We look for a maximum zone-centre phonon frequency without LO shift of 207.3 cm⁻¹, within 20.0 cm⁻¹, among 9 crystals that contain lanthanum. Each candidate gets its own PET-OMat-S+D3(BJ) calculation in UPET. Already known for all candidates is the mean atomic mass, listed here:

| candidate | structure | mean atomic mass (u) |
|---|---|---|
| La2SO2 | P-3m1 | 68.38 |
| LaScO3 | P-6m2 | 46.37 |
| NaLaMgMoO6 | F-43m | 37.81 |
| LaInSe3 | Pnma | 98.13 |
| RbKLa2S4 | C2/m | 66.33 |
| LaAlO3 | R-3c | 42.78 |
| LaYSe3 | Pnma | 92.95 |
| LaScSe3 | Pnma | 84.16 |
| RbLaMgMoO6 | F-43m | 44.06 |

Earlier work on crystals that contain lanthanum links mean atomic mass to maximum zone-centre phonon frequency without LO shift. A higher mean atomic mass mostly comes with a lower maximum zone-centre phonon frequency without LO shift. The choice of candidates follows this.

1. The first candidate is La2SO2. Its maximum zone-centre phonon frequency without LO shift comes out at 400.6 cm⁻¹.
2. Above target. We move to a higher mean atomic mass and calculate LaScSe3, at 84.16 u. This gives 269.8 cm⁻¹.
3. By a linear estimate, the target corresponds to a mean atomic mass of about 91.70 u. Among those left, LaYSe3 (92.95 u) is closest. The calculation gives 211.1 cm⁻¹.

Its result meets the target of 207.3 cm⁻¹. This crystal is the answer.